Searching among films with (010) faces for a given surface energy

Among 16 films with (010) faces, the search is for a crystal with a surface energy of 1.8 J/m², within 0.1 J/m², and the candidates are taken one by one and calculated with SevenNet-l3i5+D3(BJ) using SevenNet 0.13.0.

The table below gives the mean nearest-neighbour distance of the candidates, taken from earlier calculations.

```
candidate	crystal structure	film	mean nearest-neighbour distance (Å)
SiGeN2O(010)	Cm	9.0 Å	1.70
ZrHfO4(010)	Pc	5.0 Å	2.02
SiO2(010)	Pna2_1	10.6 Å	1.60
SiGeO4(010)	Pmn2_1	17.3 Å	1.81
Ga3AlN4(010)	Cm	8.0 Å	1.88
Al2SiGeO7(010)	Cm	11.8 Å	1.72
Zn2SeS(010)	Pmc2_1	13.4 Å	2.35
Os2P2NCl(010)	Pc	16.8 Å	2.05
Mg2ZnHgSe4(010)	Cm	6.3 Å	2.50
CdPdO3(010)	Cc	7.1 Å	2.00
Al2GaP3(010)	Cc	17.5 Å	2.34
YTaO4(010)	P2/c	11.1 Å	1.97
ScAl3N4(010)	Cm	8.1 Å	1.87
Ba2LaNbO6(010)	C2/m	6.1 Å	2.14
GaInSbAs(010)	Pmm2	11.0 Å	2.61
AlInCu2O4(010)	C2/m	6.0 Å	1.86
```

Among films with (010) faces, a larger mean nearest-neighbour distance has mostly gone together with a lower surface energy in earlier results, which provides a guide for the search. The search begins with AlInCu2O4(010), whose surface energy comes out as 1.0 J/m². The result lies below the target, so the next candidate should have a smaller mean nearest-neighbour distance. This is SiGeN2O(010), whose mean nearest-neighbour distance is 1.70 Å, and it yields 2.2 J/m². The last two results, joined by a straight line, point to a mean nearest-neighbour distance of about 1.75 Å. The search therefore continues with Al2SiGeO7(010), whose mean nearest-neighbour distance of 1.72 Å is the closest among those left, and obtains 1.8 J/m². The search concludes with Al2SiGeO7(010), which reaches 1.8 J/m² and so meets the target of 1.8 J/m² after three runs.